PtS2 (CdI2 type): the share of S replaced by Sb required for a prescribed lattice parameter c

The aim was to find the share of S replaced by Sb that brings the lattice parameter c of PtS2 (CdI2 type) to 4.931 Å, within a tolerance of 0.020 Å, on the basis of r2SCAN+rVV10 calculations carried out in VASP 6.6.1. Runs can be carried out only at 0, 2.78, 5.56 and 8.33 %, with no intermediate settings.

Starting at 8.33 %, we obtain 4.824 Å. With the first run placed at one end of the range of settings and its result too low, all remaining candidates lie on a single side. Among them, 5.56 % comes next, and it gives 4.928 Å. The result lies close enough to 4.931 Å to fall within the tolerance, and no further runs are needed.